# On the strain along [010] under uniaxial stress required for a given volume per atom of Ga3As2P (Cm)

The task is to find the strain along [010] under uniaxial stress at which the volume per atom of Ga3As2P (Cm) reaches 23.348 Å³, within 0.020 Å³. This is answered by calculations with GFN1-xTB in tblite. Calculations can be carried out only at the following settings: -2, -1, 0, +1 and +2 %.

The initial calculation at 0 % yields 23.468 Å³.

The current value is too high. It is known that stretching a crystal usually gives it more volume, so the search continues with -1 %, which yields 23.359 Å³. This result is acceptable within the tolerance, which ends the search.